**Choosing the share of S replaced by Te that gives Zn4Be2Se3S3 (Cm) a wanted volume per atom**

This search concerns Zn4Be2Se3S3 (Cm) and its volume per atom. The target is 24.399 Å³, with a tolerance of 0.200 Å³. The setting to vary is the share of S replaced by Te, and the runs use PET-OMat-S in UPET. We can run calculations at the following settings only: 0, 33.3, 66.7 and 100 %.

We begin with a run at 66.7 %. This gives 22.810 Å³. The first value lies below the target. One run cannot tell which way to move. A second run at 100 % gives 24.304 Å³. This value is close enough to 24.399 Å³. The search ends after two runs.